Using the unnamed code with PBEsol, we looked for the shear strain between [001] and [100] at which In2Cu (I4/mcm) attains a mean nearest-neighbour distance of 2.748 Å, accepting results within 0.002 Å. Runs are available at 0, +1.5, +3 and +4.5 % and at no other settings.

The first run, at 0 %, gives 2.752 Å. Because the first run was already at a limit of the range and came out too high, the remaining choices all fall on one side. +1.5 % was next in line and produced 2.743 Å. Between 0 % and +1.5 %, two neighbouring settings, the result passes through 2.748 Å, yet neither run is within the tolerance. We therefore report 0 % as the closest, at 2.752 Å, and note that linear interpolation gives about +0.7 %.